To determine at which biaxial strain in the (001) plane the mean nearest-neighbour distance of Ba2SrTi3O9 (P4mm) comes to 2.1196 Å (within 0.0020 Å), we performed a series of PET-OMat-S+D3(BJ) calculations with UPET. Runs can be carried out only at 0, +0.8, +1.6 and +2.4 %, with no intermediate settings.

The first run, at +1.6 %, gives 2.1092 Å.

So far the value is too low. It is known that stretching a crystal usually moves its atoms apart, and the search therefore continues with +2.4 %, for which we obtain 2.1191 Å. The value is within the tolerance, which ends the search.